**Looking through crystals of space group P6/mmm for a given density**

Of 10 crystals of space group P6/mmm, I want the one whose density is 9.674 g/cm³, within 0.600 g/cm³. Calculations with r2SCAN in the unnamed code are done for one candidate at a time. Each candidate's mean atomic mass is already available and appears in the table below.

```
candidate  mean atomic mass (u)
Lu                       174.97
Re                       186.21
KIr                      115.66
Se                        78.97
Rb                        85.47
Ti                        47.87
CaB2                      20.57
S                         32.06
Ta2W                     181.91
Nb                        92.91
```

Earlier results for crystals of space group P6/mmm show that those with a higher mean atomic mass mostly have a higher density. This guides the choice of the next candidate.

1. I start with Se, which gives 5.437 g/cm³.
2. Since the value is too low, a higher mean atomic mass is needed. Nb has 92.91 u and gives 8.394 g/cm³.
3. Below target. The next choice is KIr, with a higher mean atomic mass of 115.66 u, giving 7.424 g/cm³.
4. The result for KIr goes against the guide, so mean atomic mass cannot be the only factor. The search continues from here. Since the value is too low, a higher mean atomic mass is needed. Lu has 174.97 u and gives 10.054 g/cm³.

This is the crystal that was looked for, so the search ends here.